Target: a work function of 4.31 eV (tolerance 0.09 eV) among 12 films with (100) faces. I run LDA in the unnamed plane-wave code on one candidate after another. I collect the mean nearest-neighbour distance of each candidate from earlier calculations in the table below.

```
candidate         crystal structure                     film  mean nearest-neighbour distance (Å)
Bi2SeO2(100)                 I4/mmm                    5.8 Å                                 2.37
Ti3Ir3S2O10(100)                  –   10 Å, S at the surface                                 1.98
Ti5WC6(100)                    C2/m                    6.4 Å                                 2.09
TiGe2(100)                     Fddd                    4.9 Å                                 2.39
ZrTi2Ta3Si6(100)                  –  10 Å, Zr at the surface                                 2.55
TiW(100)                       Cmmm                    4.7 Å                                 2.58
SrLaCuO4(100)                  I4mm                    7.6 Å                                 2.05
V2CuO6(100)                     P-1                   13.3 Å                                 1.72
ThPd2Si2(100)                I4/mmm                    6.3 Å                                 2.52
Co3Pd2PtO6(100)                C2/m                    6.3 Å                                 1.81
Li2FeNiO4(100)                I-4m2                    3.9 Å                                 1.86
NiGe(100)                      Pnma                   10.5 Å                                 2.31
```

Among films with (100) faces, a larger mean nearest-neighbour distance has mostly gone with a smaller work function in earlier results, so I let the mean nearest-neighbour distance guide my choice. First candidate: Ti3Ir3S2O10(100). Its work function comes out as 6.40 eV. Since the value is too high, I pick ZrTi2Ta3Si6(100), whose mean nearest-neighbour distance is larger at 2.55 Å. Result: 4.11 eV. Taking the last two results as a straight line, the target lies at a mean nearest-neighbour distance near 2.50 Å, so I calculate ThPd2Si2(100) (2.52 Å) next: 4.33 eV. This is the crystal sought. Search finished after three runs.